Which biaxial strain in the (0001) plane gives Ti2AlN (P6_3/mmc) a volume per atom of 12.858 Å³? A deviation of up to 0.030 Å³ is accepted. The volume per atom is calculated with PBEsol in Quantum ESPRESSO. Only -3, -2, -1 and 0 % are open to calculation.

A first calculation at −3 % gives 12.321 Å³.

So far the result is too low. We know that stretching a crystal usually gives it more volume. That points to −2 %, which gives 12.503 Å³.

A linear estimate from the last two points gives about 0.0 %. We run the closest available setting, 0 %, and get 12.864 Å³.

This is within the tolerance. The search ends.

The following table gathers the runs above in the order made.

```
strain (%),volume per atom (Å³)
-3,12.321
-2,12.503
0,12.864
```